Crystals that contain tin: selection of a crystal with a given band gap

Among 12 crystals that contain tin, a crystal with a band gap of 0.45 eV ± 0.07 eV is sought. Candidates are calculated one after another using SIESTA 5.4.2 at the PBEsol level. The crystal structures used here had previously been relaxed with PBE.

The mean atomic mass is known for all candidates, as shown in the table.

```
candidate     structure  mean atomic mass (u)
Mn3SnN            P-4m2                  59.5
ScTaSn2O6        P4/mmm                  55.9
GeSn2N4          P2_1/m                  52.3
AlAgSn2O6        P4/mmm                  46.8
In2AgSn2Sb        P-6m2                 116.1
Sn2Pb3Te3Se2       I4mm                 140.0
In2CuAg3Sn2          Pm                 106.8
Fe2SnPbO6            R3                  53.4
BaCaSn2O6        P4/mmm                  51.1
SnC                P3m1                  65.4
K2MgSnO4          F-43m                  35.7
Si3SnO8            Immm                  27.6
```

Earlier results for crystals that contain tin show that those with a higher mean atomic mass mostly have a smaller band gap. This is used to guide the choice of candidates.

A first calculation for Si3SnO8 gave a band gap of 3.06 eV. To bring the value down, the search moved to a higher mean atomic mass: In2CuAg3Sn2, with 106.8 u, gave 0.00 eV. Being below the target, the result points to a lower mean atomic mass. For SnC (mean atomic mass 65.4 u), the calculation gave 0.00 eV. To bring the value up, the next pick had a lower mean atomic mass. It was BaCaSn2O6, whose mean atomic mass was 51.1 u, and the result was 0.52 eV. With this result inside the tolerance, the search among the crystals was concluded after four runs.